### Which pressure gives the wanted volume per atom for LaCrAsO (P4/nmm)

I looked for the pressure at which LaCrAsO (P4/nmm) has a volume per atom of 16.849 Å³, within 0.050 Å³. The runs used PBEsol in Quantum ESPRESSO. Keep in mind that the settings are limited to 0, 1.5, 3, 4.5 and 6 GPa.

First I tried 0 GPa. The result was 17.877 Å³. The value is too high. From physics, pressure lowers the volume per atom. So the next run uses 1.5 GPa. The result is 17.591 Å³. Drawing a straight line through the last two points gives about 5.4 GPa. The closest I could run was 6 GPa, which gave 16.842 Å³. This lies within the tolerance of the target. The search took three runs.